Selection of a crystal by ionisation energy from films with (100) faces

Among 10 films with (100) faces, we search for one with an ionisation energy of 7.9 eV, within 0.1 eV. Candidates are calculated one at a time with PBE in VASP 6.6.1.

The band gap of each candidate is known from earlier calculations:

```
candidate,crystal structure,film,band gap (eV)
AlGaS3(100),C2/m,22.7 Å,1.389
ZnCd2Se3(100),I-4m2,6.4 Å,1.487
CaPbO2(100),Pmma,7.4 Å,1.463
Ga4In2AsP4N(100),–,"8 Å, N at the surface",0.963
Zn4CdSe5(100),I-4m2,8.2 Å,1.614
SrI2(100),Pnma,12.6 Å,3.875
TiO2(100),rutile,4.6 Å,3.175
In2O3(100),C2/m,6.4 Å,1.037
ScGaO3(100),Pnma,8.1 Å,2.438
GaAlP2(100),P-4m2,5.8 Å,0.525
```

The choice is guided by earlier results for films with (100) faces: where the band gap is larger, the ionisation energy is mostly higher as well. First, AlGaS3(100) is calculated: 6.0 eV. The value is below the target. A candidate with a larger band gap, TiO2(100) at 3.175 eV, gives 8.0 eV. With the target of 7.9 eV met within tolerance, this crystal ends the search. In total, two runs were made.